We calculate the maximum zone-centre phonon frequency without LO shift of 13 crystals of space group P3m1 that contain sulfur with PBE+D3(BJ) in the unnamed plane-wave code, one candidate at a time, until one comes within 8.00 cm⁻¹ of 343.53 cm⁻¹.

Here is the mean nearest-neighbour distance for each candidate, as found in earlier calculations.

| candidate | mean nearest-neighbour distance (Å) |
|---|---|
| In8Se5S3 | 2.613 |
| In8Te2Se3S3 | 2.665 |
| NbWSeS3 | 2.458 |
| ScInCS | 2.213 |
| NbWTeS3 | 2.501 |
| Ti4Te3Se3S2 | 2.562 |
| TiSeS | 2.449 |
| Zn3In2S6 | 2.375 |
| Al4TeSeS2 | 2.439 |
| NbSnSe2S2 | 2.571 |
| CeSO | 2.458 |
| Ti3SeS5 | 2.422 |
| ZrSeS | 2.598 |

The search draws on a trend seen in earlier results for crystals of space group P3m1 that contain sulfur: a larger mean nearest-neighbour distance mostly comes with a lower maximum zone-centre phonon frequency without LO shift.

We start with Zn3In2S6, which gives 385.63 cm⁻¹. We need to come down, so we try Ti3SeS5, whose mean nearest-neighbour distance of 2.422 Å is larger. The calculation gives 395.40 cm⁻¹. This did not go as the rule of thumb suggested: Ti3SeS5 took us further from the target, so there is more to it than the mean nearest-neighbour distance. We need to come down, so we try NbWSeS3, whose mean nearest-neighbour distance of 2.458 Å is larger. The calculation gives 410.09 cm⁻¹. The rule of thumb did not hold for NbWSeS3, whose result moved away from the target. So mean nearest-neighbour distance alone does not decide it. We need to come down, so we try Ti4Te3Se3S2, whose mean nearest-neighbour distance of 2.562 Å is larger. The calculation gives 363.49 cm⁻¹. A linear estimate from the last two results points to a mean nearest-neighbour distance of roughly 2.607 Å. We take In8Se5S3, at 2.613 Å the nearest one left, and obtain 267.77 cm⁻¹. From the last two results, a linear estimate gives a mean nearest-neighbour distance of about 2.573 Å. NbSnSe2S2, at 2.571 Å, is the closest remaining candidate, and the calculation gives 345.12 cm⁻¹. This is the crystal we were looking for, and the search ends here.